Calculations with PBEsol in GPAW, made for one candidate at a time, are used to identify which of 15 crystals that contain tin has a band gap of 1.50 eV, within 0.06 eV. For the relaxation of the structures, which was done first, PBE was used.

The mean atomic mass is already known for every candidate and is listed below.

| candidate | mean atomic mass (u) |
|---|---|
| ZrGe2SnO6 (P4/mmm) | 45 |
| SiSn3O8 (R-3) | 43 |
| LiInSnSb2 (P-4m2) | 97 |
| Si2Sn (Imm2) | 58 |
| Cd2SnO4 (Pbam) | 58 |
| BaSn2PbO6 (Fm-3m) | 68 |
| Ge3Sn (P2/m) | 84 |
| SnPb2S3 (P-3m1) | 105 |
| Si3SnO8 (Fmm2) | 28 |
| ZrSnSe4 (Imma) | 88 |
| Cs2SnPbCl6 (P4/mmm) | 80 |
| AuSn4 (Ccce) | 134 |
| InAuSn (P3m1) | 144 |
| Ge3SnO8 (Cmmm) | 39 |
| LaNbSn2O6 (P4/mmm) | 57 |

Earlier results for crystals that contain tin show that those with a higher mean atomic mass mostly have a smaller band gap, and this guides the choice.

Calculation begins with LaNbSn2O6, which gives 0.00 eV.

The value is below the target. Moving to a lower mean atomic mass, the search turns to Si3SnO8 (28 u), which gives 3.32 eV.

The value is above the target. Moving to a higher mean atomic mass, the search turns to ZrGe2SnO6 (45 u), which gives 1.48 eV.

With this value inside the tolerance, the search is complete after three runs.